**Determination of the strain along [0001] under uniaxial stress at which MgCo6P4 (P-6m2) reaches a specified mean nearest-neighbour distance**

At which strain along [0001] under uniaxial stress does the mean nearest-neighbour distance of MgCo6P4 (P-6m2) come to 2.245 Å, to within 0.001 Å? Calculations with PBEsol in VASP 6.6.1 are used to answer this. Calculations are available only at the following settings: -1, 0, +1 and +2 %.

The search begins at 0 %, where the result is 2.253 Å. Being too high, this value calls for a second run, since the direction cannot be inferred from one point. At −1 % the result is 2.257 Å. From the last two runs, a linear estimate puts the target at about +2.0 %. Of the settings available, +2 % lies closest, and there the result is 2.245 Å. This lies within the tolerance around the target of 2.245 Å, and the search ends after three runs.